Finding a crystal with a given effective hole mass among crystals of three elements

We have 10 crystals of three elements. We want one with an effective hole mass of 1.2 mₑ, give or take 0.1 mₑ. Each candidate is calculated separately with PBEsol in GPAW. We start from what earlier calculations give us. That is the minimum direct gap of every candidate, listed below.

| candidate | structure | minimum direct gap (eV) |
|---|---|---|
| Zn3CdTe4 | P3m1 | 0.92 |
| Ga2HgS4 | Ama2 | 0.58 |
| TiPb3O5 | I4/mcm | 1.62 |
| Si2PN3 | P2_1 | 2.26 |
| Lu2Ti2O7 | Fd-3m | 2.59 |
| Al2CS | R3m | 1.68 |
| In2SnF6 | Fm-3m | 3.05 |
| TiSiO4 | I4_1md | 1.57 |
| Cs5RbI6 | P-3m1 | 3.87 |
| CaMg2As2 | P-3m1 | 1.59 |

Earlier results for crystals of three elements show a trend. Those with a larger minimum direct gap mostly have a larger effective hole mass. We use this to guide the choice. The first candidate is Al2CS. Its effective hole mass comes out at 0.5 mₑ. That is too low. So we want a crystal whose minimum direct gap is larger. We take In2SnF6, with a minimum direct gap of 3.05 eV. It gives 1.9 mₑ. Use the last two results for a linear estimate. It gives a minimum direct gap near 2.36 eV. The best match left is Si2PN3, at 2.26 eV, which gives 0.8 mₑ. Draw a straight line through the last two results. It puts the target at a minimum direct gap of about 2.55 eV. Of the crystals left, Lu2Ti2O7 comes nearest, at 2.59 eV. It gives 1.2 mₑ. This is close enough to 1.2 mₑ. So this crystal is the one we wanted.